**The Debye temperature of Na2S (antifluorite) as a function of share of S replaced by Se**

To determine the share of S replaced by Se that gives Na2S (antifluorite) a Debye temperature of 285.11 K (within 3.00 K), I performed calculations with PET-OMAD-S in UPET. Calculations are available only at the following settings: 0, 25, 50, 75 and 100 %.

The run at 0 %, with which I began, gives 339.12 K.

I began at one end of the range of settings, and the result there was too high. All remaining candidates lie on the opposite side, so the second run uses 50 %. It gives 292.38 K.

That step was in the right direction but too short. The next run, further on at 75 %, gives 275.21 K.

Since the results for 50 % and 75 % enclose the target of 285.11 K and no setting lies between these two, the search cannot go further, although neither result is within the tolerance. A linear estimate puts the target at about 61 %. The best available setting is 50 %, with 292.38 K.

All of the runs discussed so far appear in the table that follows, in the order in which I performed them.

| share replaced (%) | elastic Debye temperature (K) |
|---|---|
| 0 | 339.12 |
| 50 | 292.38 |
| 75 | 275.21 |